## Finding the strain along [0001] under uniaxial stress that gives GaInAsN (P3m1) the wanted density

For GaInAsN (P3m1), we search for the strain along [0001] under uniaxial stress that gives a density of 6.023 g/cm³, within 0.005 g/cm³. Each run uses PBEsol in VASP 6.6.1. We pick the answer from 0, +1, +2 and +3 %, because those are the only settings we can run.

We begin with +3 %, which gives 5.923 g/cm³. The current value is too low. Physics tells us that stretching a crystal usually lowers its density. On that basis we pick +2 % next and get 5.957 g/cm³.

From the last two runs, a linear estimate gives about +0.1 %. The nearest setting we can use is 0 %, and it gives 6.022 g/cm³. The result falls within the tolerance, and we stop after three runs.